Which of the 15 crystals that contain phosphorus has a mean nearest-neighbour distance of 2.541 Å, within 0.020 Å? To answer this, candidates were calculated one after another with HSE06 in the unnamed plane-wave code. The candidates and their known mean atomic masses are listed in the table below.

\begin{tabular}{lrr}
\hline
candidate & structure & mean atomic mass (u) \\
\hline
Si3P4 & P6\_3/m & 29.7 \\
Al5As2PN2 & R3m & 34.4 \\
GaRh5P & P4/mmm & 87.9 \\
AlGa3As3P & Pmm2 & 61.5 \\
Ga5As2PN2 & R3m & 55.7 \\
InP2BrO4 & P4/mmm & 40.1 \\
CrMoP2 & P-3m1 & 52.5 \\
InHgPSe & R3m & 106.3 \\
GaP & rock salt & 50.3 \\
In5As2PN2 & R3m & 78.3 \\
Ga3CuP2Te2 & P-4m2 & 73.7 \\
MoP2 & C2/m & 52.6 \\
AlGa3Bi3P & Pmm2 & 111.8 \\
Zn3SiGe2P6 & C2 & 46.3 \\
AlGa3Sb3P & Pmm2 & 79.1 \\
\hline
\end{tabular}

In previous work on crystals that contain phosphorus, crystals with a higher mean atomic mass were found for the most part to have a larger mean nearest-neighbour distance. This observation informed the order in which candidates were examined.

We began with MoP2, for which the mean nearest-neighbour distance was calculated to be 2.372 Å. To raise the value, a candidate with a higher mean atomic mass was selected. In5As2PN2, with 78.3 u, gave 2.356 Å. Against expectation, In5As2PN2 took the value further from the target. The mean atomic mass therefore does not determine the outcome on its own, and the search proceeded. Since the value was too low, InHgPSe was calculated next, its mean atomic mass of 106.3 u being higher. The result was 2.541 Å. This crystal thus satisfies the target of 2.541 Å and concludes the search.